**Tuning the volume per atom of Si7Ge3Sn2 (Cm) by strain along [001] under uniaxial stress**

To pin down the strain along [001] under uniaxial stress at which Si7Ge3Sn2 (Cm) had a volume per atom of 22.709 Å³, within 0.030 Å³, a series of PET-MAD-S 1.6 runs was made in UPET. Only a fixed set of settings was available for the simulations: -1.5, 0, +1.5 and +3 %.

At 0 %, the starting point, the result was 22.902 Å³.

With the current value too high, the search drew on a basic fact: stretching a crystal usually gives it more volume. Following it, the next run was made at -1.5 % and gave 22.698 Å³.

This settled it: -1.5 % gave 22.698 Å³, meeting the target of 22.709 Å³ after two runs.